**Search over pressure for a wanted volume per atom in NbO2 (rutile)**

Search over pressure for NbO2 (rutile), target volume per atom 11.321 Å³ within 0.020 Å³, using PBEsol in Quantum ESPRESSO. Settings other than 0, 2, 4, 6 and 8 GPa cannot be run.

Run 1, at 4 GPa, gives 11.484 Å³. The result so far is too high, and pressure lowers the volume per atom. 6 GPa is therefore next and gives 11.402 Å³. A straight line through the last two runs reaches the target near 8.0 GPa. The nearest available setting is 8 GPa, which gives 11.322 Å³. This is within tolerance, and the search ends after three runs.